A crystal with a target band gap from a set of crystals of space group Cm that contain tellurium

The aim is to find which of 9 crystals of space group Cm that contain tellurium has a band gap of 1.30 eV, within 0.05 eV. The band gap is calculated with PBEsol in VASP, one candidate at a time. All structures had been relaxed with PBE before these calculations.

Each candidate's mean atomic mass is already available, as listed below.

```json
[
  {"candidate": "Cd6Te3Se2S", "mean atomic mass (u)": 103.9},
  {"candidate": "Ag2Bi2Te3S3", "mean atomic mass (u)": 111.3},
  {"candidate": "In2Te2S", "mean atomic mass (u)": 103.4},
  {"candidate": "ZnBe3TeSe2S", "mean atomic mass (u)": 51.3},
  {"candidate": "Ag2Sb2Te3S3", "mean atomic mass (u)": 93.8},
  {"candidate": "Sc2Ge2Te5", "mean atomic mass (u)": 97.0},
  {"candidate": "Ag2As2Te3S3", "mean atomic mass (u)": 84.5},
  {"candidate": "Mg2ZnCdTe4", "mean atomic mass (u)": 92.1},
  {"candidate": "Ge2Bi2Te5", "mean atomic mass (u)": 133.5}
]
```

In crystals of space group Cm that contain tellurium, earlier results link a higher mean atomic mass mostly to a smaller band gap. This trend guides which candidate comes next.

The band gap of Ag2Bi2Te3S3, the first candidate, comes out as 0.00 eV. Since the value falls short of the target, ZnBe3TeSe2S follows, with a lower mean atomic mass (51.3 u) and a result of 1.63 eV. Too high, so we move to a higher mean atomic mass: Ag2As2Te3S3, with 84.5 u, gives 0.00 eV. The search closes without a hit. Its rule and the data so far call for a mean atomic mass in the range 51.3 u to 84.5 u to reach 1.30 eV. No untried candidate lies in that range. The best result, from three runs, was 1.63 eV for ZnBe3TeSe2S.